**Setting the mean nearest-neighbour distance of Ti2Ni (Fd-3m) through the pressure**

Target: a mean nearest-neighbour distance of 2.4946 Å for Ti2Ni (Fd-3m), within 0.0020 Å. The setting varied is pressure, and each run is carried out with PET-MAD-S 1.6 in UPET 0.3.1. The permitted settings are fixed at 0, 1.5, 3, 4.5 and 6 GPa, and no other values can be requested.

At 0 GPa, the initial run yields 2.5194 Å. At this point the result is too high. It is known that pressure usually brings the atoms closer together, so the search moves to 1.5 GPa, obtaining 2.5104 Å. Drawing a straight line through the two most recent points suggests about 4.1 GPa. The closest setting that can be used is 4.5 GPa, yielding 2.4934 Å. This lies within the tolerance, so the search ends.